Among 10 crystals that contain silver, a crystal with an effective hole mass of 0.774 mₑ, within 0.030 mₑ, is sought. Candidates are calculated one after another with r2SCAN+D3(BJ), using the unnamed code.

Values of the minimum direct gap from earlier calculations are available for all candidates and are collected below.

| candidate | minimum direct gap (eV) |
|---|---|
| AgNO2 (Imm2) | 1.87 |
| CuAg2PS4 (I-4) | 1.68 |
| LiIn2AgS4 (I-4) | 1.78 |
| SrAgBiSe3 (P2_1/m) | 1.29 |
| LiIn2AgSe4 (I-4) | 1.32 |
| Ag2SnSeS2 (Cmc2_1) | 0.47 |
| ScAgO2 (R-3m) | 3.24 |
| ZnAg2SiS4 (Pmn2_1) | 1.91 |
| AgHgAsS3 (Cc) | 1.51 |
| TaAgO3 (Fd-3m) | 1.95 |

In earlier results for crystals that contain silver, the effective hole masses and minimum direct gaps mostly rise together: a larger minimum direct gap goes with a larger effective hole mass. The search draws on this.

For AgNO2, the first candidate, the result is 1.610 mₑ. The result lies above the target. Moving to a smaller minimum direct gap, the next candidate is Ag2SnSeS2 (0.47 eV), which gives 0.240 mₑ. From the last two results, a straight line gives a minimum direct gap of about 1.02 eV as the estimate for the target. The candidate closest to it among those remaining is SrAgBiSe3 (1.29 eV), for which the calculation gives 0.823 mₑ. No remaining candidate has a minimum direct gap in the range indicated by the search, from 0.47 eV to 1.29 eV, and the search is therefore closed. That range follows from the results so far together with the rule applied throughout. Of the crystals computed, SrAgBiSe3 came closest, with 0.823 mₑ.